We want to find the strain along [100] under uniaxial stress at which Ba2ZrHfO6 (P4/mmm) has a density of 6.91 g/cm³, to within 0.01 g/cm³. The calculations are done with PBE in VASP 6.6.1. For this question, only the settings 0, +1.5, +3 and +4.5 % are open to us in the runs.

At 0 %, the first calculation gives 7.08 g/cm³. Known from physics: stretching a crystal usually lowers its density. With the current value too high, the search moves to +1.5 % and obtains 7.03 g/cm³. A straight line through the last two runs reaches the target at about +5.1 %. The nearest available setting is +4.5 %, which gives 6.92 g/cm³. This lies within the tolerance around the target of 6.91 g/cm³, so the search ends after three runs.